We look for a crystal with a density of 6.55 g/cm³, within 0.10 g/cm³, among 12 crystals that contain oxygen. Each candidate is calculated separately with PBEsol, using VASP. For all candidates, the mean atomic mass is known in advance, as shown below.

| candidate | mean atomic mass (u) |
|---|---|
| CaCoSeO (Cmcm) | 48.50 |
| ZrTeO (P-4m2) | 78.27 |
| Sr4Zr3HfO12 (P4/m) | 49.73 |
| K8SiSn3O12 (Pm) | 37.04 |
| Sr2CuTeO6 (Fm-3m) | 46.24 |
| Ca2HfPtO6 (C2/m) | 54.97 |
| NbNO5 (P4/nmm) | 26.70 |
| InBiO3 (Cm) | 74.36 |
| Li2TaO2 (P-3m1) | 45.37 |
| V2Si2O7 (Fd-3m) | 24.55 |
| BaLaAlO4 (I4mm) | 52.46 |
| NaLiTa2Ge2O10 (C2) | 43.57 |

In earlier results for crystals that contain oxygen, candidates with a higher mean atomic mass have mostly had a higher density. This is used here to narrow the choice.

We begin with CaCoSeO, for which the calculation gives 5.20 g/cm³. The value is below the target. The next candidate therefore has a higher mean atomic mass: InBiO3, at 74.36 u, gives 7.74 g/cm³. The result lies above the target, so the next choice is Ca2HfPtO6, with a lower mean atomic mass of 54.97 u. This gives 7.74 g/cm³. To bring the value down toward the target, we move to a lower mean atomic mass with Sr4Zr3HfO12, whose mean atomic mass is 49.73 u. Its result is 6.04 g/cm³. Joining the last two results with a straight line points to a mean atomic mass of about 51.30 u. Among those still untried, BaLaAlO4 (52.46 u) is nearest, and its result is 6.54 g/cm³. This crystal is therefore the one that was looked for, and the search ends here.